Which shear strain between [0001] and [11-20] gives Ru (hcp) the wanted Fermi velocity

For Ru (hcp), the shear strain between [0001] and [11-20] is varied until the Fermi velocity comes within 0.009 ×10⁵ m/s of 6.201 ×10⁵ m/s. All runs use optB88-vdW in VASP 6.6.1. The settings that can be computed are 0, +1.5, +3 and +4.5 %.

At 0 %, the first result is 6.244 ×10⁵ m/s. The search began at the end of the range. That first value was too high. So the remaining settings all lie on one side. Next comes +3 %, which gives 6.184 ×10⁵ m/s.

The next setting comes from a straight line through the last two runs, which gives about +2.2 %. The nearest available choice is +1.5 %. The run there gives 6.229 ×10⁵ m/s. The results for +1.5 % and +3 % lie on either side of 6.201 ×10⁵ m/s. These two settings are neighbours, so nothing lies between them. Neither is close enough. +3 % comes closest, with 6.184 ×10⁵ m/s. Interpolating in a straight line gives about +2.4 %.